Runs with PBEsol in the unnamed code are used to locate the pressure at which the volume per atom of SrMnBi2 (I4/mmm) equals 27.3 Å³, within 0.2 Å³. The calculations can be done at 0, 1.5, 3 and 6 GPa and at no other settings.

Run 1, at 0 GPa, gives 28.3 Å³.

With the value too high, 3 GPa is taken next, since pressure lowers the volume per atom. Obtained: 26.5 Å³.

From a linear estimate through the last two points, the target lies at about 1.7 GPa. The nearest setting available is 1.5 GPa, which gives 27.3 Å³.

That meets the target 27.3 Å³ within tolerance. Search stopped after three runs.

All runs described above are listed below in the order they were made.

```
pressure (GPa)  volume per atom (Å³)
0                               28.3
3                               26.5
1.5                             27.3
```